Calculations with VASP 6.6.1 at the PBE+D3(BJ) level were carried out candidate by candidate to find which of 12 crystals of space group I-4m2 has a density of 4.1 g/cm³ within 0.2 g/cm³.

The table below gives the known mean atomic mass for all candidates.

| candidate | mean atomic mass (u) |
|---|---|
| Mg2BiSbN4 | 54.42 |
| Ti2AlPd3Cl2 | 64.11 |
| GaIn2As2N | 77.20 |
| Ti2CO2 | 27.95 |
| AlGa2Pd3I2 | 92.44 |
| Al2GaAs3 | 58.08 |
| In3SbP2 | 88.03 |
| V2CO2 | 29.18 |
| Hf2AlPd3Cl2 | 96.77 |
| Zr2AlPd3Cl2 | 74.95 |
| Ti2SiO2 | 31.16 |
| Au2BrCl | 127.32 |

Earlier results for crystals of space group I-4m2 show that those with a higher mean atomic mass mostly have a higher density. This guides the choice among the candidates. Calculated first, AlGa2Pd3I2 has a density of 7.5 g/cm³. Being too high, this led us to a candidate with a lower mean atomic mass, namely V2CO2 (29.18 u), for which the calculation gives 4.1 g/cm³. V2CO2 reaches 4.1 g/cm³ and thus meets the target, after a total of two runs.